Calculations with MACE-MPA-0 in MACE are used to find the biaxial strain in the (0001) plane at which the volume per atom of Ti2TaSiC2 (P6_3mc) is 12.397 Å³, within 0.020 Å³. Within the present scheme, calculations are possible exclusively at 0, +0.75, +1.5 and +2.25 %.

At 0 %, the first calculation yields 12.201 Å³. The current value is too low. It is known that stretching a crystal usually gives it more volume. The search therefore moves to +0.75 %, which yields 12.302 Å³. From a linear estimate based on the last two runs, the target lies at about +1.46 %. The next run is therefore made at +1.5 %, the nearest available setting, and gives 12.403 Å³. With this result inside the tolerance, the search ends.